**KScHf2O6 (Amm2): finding the pressure that gives a chosen lattice parameter c**

I looked for the pressure at which the lattice parameter c of KScHf2O6 (Amm2) hits 5.7370 Å (tolerance 0.0080 Å), using PBEsol in VASP. Runs are only available at 0, 2.5, 5 and 10 GPa.

Starting at 0 GPa: 5.9035 Å. The value is too high, and since pressure usually shortens the lattice parameters, the next run uses 2.5 GPa. It gives 5.8569 Å. A straight line through the last two runs reaches the target at about 8.9 GPa. The nearest available setting is 10 GPa, which gives 5.7345 Å. That is within the tolerance, so the search stops here.

The runs described above, in order:

```
pressure (GPa)   c (Å)
0               5.9035
2.5             5.8569
10              5.7345
```